### Which of the crystals that contain indium has the wanted band gap

We search 10 crystals that contain indium for a band gap of 0.8 eV, with a tolerance of 0.2 eV. Candidates are calculated one by one using HSE06 in the unnamed code. Structure relaxation was done separately, with r2SCAN, before these runs. Each candidate's mean atomic mass is already available. The table lists it.

\begin{tabular}{lrr}
\hline
candidate & structure & mean atomic mass (u) \\
\hline
NbInO4 & C2/m & 45.3 \\
In3Ni2Ag & Cmmm & 95.0 \\
InCu4Sn & F-43m & 81.3 \\
Ga2In5As7 & R3m & 88.4 \\
ScAl2InO6 & Cm & 31.0 \\
In6SbAsP4 & C222 & 84.1 \\
In2PN & R3m & 68.7 \\
Ti4InSnC2 & P-6m2 & 56.1 \\
InN & wurtzite & 64.4 \\
AlIn2Sb2N & P3m1 & 85.7 \\
\hline
\end{tabular}

Earlier results for crystals that contain indium suggest a rule. Those with a higher mean atomic mass mostly show a smaller band gap, and this steers the choice.

Starting with InCu4Sn, we get 0.0 eV. Since the value is below the target, the next choice is In2PN, whose mean atomic mass is lower at 68.7 u. The result is 0.0 eV. The result falls short of the target. We pick a crystal with a lower mean atomic mass, InN at 64.4 u, and obtain 0.7 eV. This is the crystal the search was looking for.